Out of 11 crystals of space group Imma, we want the one with a maximum zone-centre phonon frequency without LO shift of 1219.42 cm⁻¹, within 20.00 cm⁻¹. Candidates are calculated in turn with PBE, using VASP.

Here is the mean atomic mass of every candidate, which we know beforehand.

| candidate | mean atomic mass (u) |
|---|---|
| MgAl2O4 | 20 |
| SiO2 | 20 |
| CaBi2O4 | 75 |
| TiSnO3 | 43 |
| NbMo | 94 |
| SrTiO3 | 37 |
| SrHfO3 | 63 |
| SrSnO3 | 51 |
| PtSnSe4 | 105 |
| MgF2 | 21 |
| LaAlO3 | 43 |

Earlier results for crystals of space group Imma show that those with a higher mean atomic mass mostly have a lower maximum zone-centre phonon frequency without LO shift. We use this to choose the next candidate.

1. For SrSnO3, the first candidate, the maximum zone-centre phonon frequency without LO shift is 693.71 cm⁻¹.
2. The result falls short, so we pick SiO2, whose mean atomic mass is lower at 20 u. We get 1219.70 cm⁻¹.

The search stops with this crystal, since it is the one we were looking for.